**Picking from bismuth-doped crystals the crystal closest to a target substitution energy**

Target: a substitution energy of 1.358 eV, give or take 0.070 eV. Candidates: 9 bismuth-doped crystals. Method: PBE+D3(BJ) in GPAW, one crystal per run.

The table lists the change in volume per atom of every candidate, taken from earlier calculations.

```
candidate  crystal structure                                                                defect  change in volume (%)
HfTeSe                  P3m1                                            Bi-doped, cell of 27 atoms                   0.7
TaSe2               P6_3/mmc                                            Bi-doped, cell of 24 atoms                   0.4
WMo3Se2S6               Pmm2                                            Bi-doped, cell of 24 atoms                   2.6
HfTeS                   P3m1                                            Bi-doped, cell of 27 atoms                  −0.4
PtSeS                   P3m1                                            Bi-doped, cell of 24 atoms                   3.1
TiSe2              CdI2 type                                            Bi-doped, cell of 27 atoms                   5.1
SnS2               CdI2 type  Bi-doped, −2.4% biaxial strain in the (0001) plane, cell of 27 atoms                   0.5
WS2                 P6_3/mmc                                            Bi-doped, cell of 24 atoms                   3.9
WMoTe4                    Pm                                            Bi-doped, cell of 24 atoms                  −0.4
```

Earlier results for bismuth-doped crystals show that those with a larger change in volume per atom mostly have a higher substitution energy. That guides the choice here. We start with Bi-doped WMo3Se2S6, which gives 2.089 eV. Too high, so we go to a smaller change in volume per atom: Bi-doped HfTeSe (0.7 %), which gives 2.459 eV. That is further off, although the change in volume per atom of Bi-doped HfTeSe pointed the other way. So the change in volume per atom is only a guide. The search continues. Since that is too high, we pick a crystal with a smaller change in volume per atom, namely Bi-doped HfTeS at −0.4 %. It gives 1.356 eV. That fits, so the search stops with this crystal after three runs.